This search looks for the biaxial strain in the (001) plane at which the minimum direct gap of AlInAs2 (P-4m2) comes to 0.388 eV, within 0.006 eV. Each run uses PBE in CP2K. Only the values -1.2, 0, +1.2 and +2.4 % can be sampled in the calculations.

At 0 %, the first run gives 0.427 eV. The result is above the target. A single run cannot show the direction, so the next run is at +1.2 %. It gives 0.388 eV. The value is within the tolerance. No further runs are needed. The search took two runs.